Share of I replaced by Br needed for the target mean nearest-neighbour distance of RbI (rock salt)

At which share of I replaced by Br does the mean nearest-neighbour distance of RbI (rock salt) come to 3.417 Å, within 0.010 Å? We answer this with PBEsol calculations in Quantum ESPRESSO 7.5. Runs are possible only at 0, 25, 50, 75 and 100 %.

Run 1 at 0 % gives 3.646 Å.

Result of the first run: too high, at the end of the range of settings. The search therefore continues on the one remaining side, with 50 %, which gives 3.547 Å.

The last step moved toward the target without reaching it. At 100 %, further on, the result is 3.422 Å.

This is close enough to the target, and the search ends after three runs.